# Finding the biaxial strain in the (001) plane at which AlAgMo2O8 (P2) reaches a given density

In this exercise we look for the biaxial strain in the (001) plane at which AlAgMo2O8 (P2) has a density of 5.58 g/cm³, within 0.01 g/cm³. The calculations are done with PBE in VASP. Runs are available only at -4.5, -3, -1.5 and 0 %, and no intermediate settings may be used.

We begin at 0 % and obtain 5.49 g/cm³.

So far the value is too low. Since stretching a crystal usually lowers its density, the next setting should lie on the side that corrects this, and we therefore try -1.5 %, which gives 5.59 g/cm³.

The result lies within the tolerance, and the search for 5.58 g/cm³ is complete after two runs.

An interpolation between the runs places the exact value of 5.58 g/cm³ at about -1.35 %.